## Target volume per atom of Sn (I4_1/amd): determination of the pressure

Target: a volume per atom of 25.90 Å³ for Sn (I4_1/amd), within 0.10 Å³, set by pressure. Runs use r2SCAN in the unnamed plane-wave code. The accessible settings are limited to 0, 2, 4, 6 and 8 GPa.

First run: 0 GPa, with 27.56 Å³. The current value is too high. It is known that pressure lowers the volume per atom, so the search moves to 2 GPa and obtains 26.65 Å³.

A straight line through the last two runs reaches the target at about 3.6 GPa. The nearest available setting, 4 GPa, gives 25.88 Å³. This meets the target within the tolerance, and no further runs are needed.